For Y3Si6N11 (P4bm), the pressure giving a volume per atom of 11.59 Å³ within 0.02 Å³ is sought by calculation (PET-OMAD-S, UPET). Settings that can be run are limited to 0, 1.5, 3 and 4.5 GPa.

Starting at 1.5 GPa, the result is 11.72 Å³.

Value too high at this point. Because pressure lowers the volume per atom, the correction points toward 4.5 GPa. Run at 4.5 GPa: 11.47 Å³.

A straight line through the last two runs reaches the target at about 3.1 GPa. Nearest available setting 3 GPa: 11.59 Å³.

The target was 11.59 Å³, and this result is within tolerance. Done.